# Finding the biaxial strain in the (0001) plane that gives SrMn2As2 (P-3m1) a chosen density

In this part I wanted to find out at which biaxial strain in the (0001) plane the density of SrMn2As2 (P-3m1) reaches 5.78 g/cm³, within 0.02 g/cm³. To answer this I ran calculations with PBEsol in Quantum ESPRESSO. My calculations are limited to the settings -2, -1, 0, +1 and +2 %.

At 0 %, where I began, the value came out as 5.85 g/cm³. Because stretching a crystal usually lowers its density, and my value was too high, I tried +2 % next and obtained 5.69 g/cm³. A straight line through the last two runs reaches the target at about +0.9 %. The nearest setting I could use was +1 %, and it gave 5.77 g/cm³. That is close enough to the target of 5.78 g/cm³, and the search ended after three runs.